### The effective hole mass across crystals that contain aluminium and the search for a match

Among 10 crystals that contain aluminium, we look for one with an effective hole mass of 0.30 mₑ, within 0.06 mₑ, calculating the effective hole mass with SCAN in VASP for one candidate at a time. Structural relaxation was carried out separately, with PBEsol, ahead of these calculations. We start from the band gap values of the candidates, which earlier calculations have already provided.

\begin{tabular}{lrr}
\hline
candidate & structure & band gap (eV) \\
\hline
Al2Ga3As2P3 & R3m & 1.49 \\
AlInCdO4 & R3m & 1.46 \\
Al2BAsN4 & Cm & 0.93 \\
AlGaIn2S6 & P-6m2 & 0.80 \\
AlGaInAs3 & Pmm2 & 0.72 \\
AlIn2Sb2P & I-4m2 & 0.47 \\
AlBPN & Pmc2\_1 & 0.98 \\
YAlGaBiO6 & R3 & 3.25 \\
Al2GaInN4 & P-42m & 2.34 \\
AlBAsN & R3m & 0.55 \\
\hline
\end{tabular}

Earlier results for crystals that contain aluminium show that those with a larger band gap mostly have a larger effective hole mass, and we use this to guide the choice among them. For YAlGaBiO6, the first candidate, we obtain 1.61 mₑ. The value lies above the target, so we move to Al2Ga3As2P3, whose smaller band gap of 1.49 eV should help. It gives 0.25 mₑ. The result falls within the tolerance, so this is the crystal the search was after.